# Biaxial strain in the (010) plane needed for a chosen mean nearest-neighbour distance in CaCl2 (Pnnm)

Which biaxial strain in the (010) plane brings the mean nearest-neighbour distance of CaCl2 (Pnnm) to 2.7234 Å within 0.0010 Å? Runs with PET-OMAD-S in UPET answer this. The search is limited to -2.4, -1.2, 0, +1.2 and +2.4 %. Runs at other settings are not possible.

The first run, at 0 %, gives 2.7175 Å. The current value is too low, and stretching a crystal usually moves its atoms apart. We therefore try +1.2 % and get 2.7181 Å. Still short of the target. We go on to +2.4 %, which gives 2.7229 Å. This lies within the tolerance of the target. The search took three runs.